This part searches for a value of the strain along [1-100] under uniaxial stress that brings the band gap of MoAsF (R3m) to 0.985 eV. Results within 0.004 eV count as a match. The method is PBE+D3(BJ), and the program is VASP 6.6.1. Runs are possible only at the following settings: 0, +0.75, +1.5 and +2.25 %.

At 0 %, the first run gives 1.068 eV. A value above the target at the end of the range leaves only one direction open. The run with +0.75 % comes next and gives 1.043 eV. A linear estimate from the last two runs puts the target near +2.49 %. The closest setting I can use is +2.25 %. The result there is 0.986 eV. This value is close enough to 0.985 eV. No further runs are needed.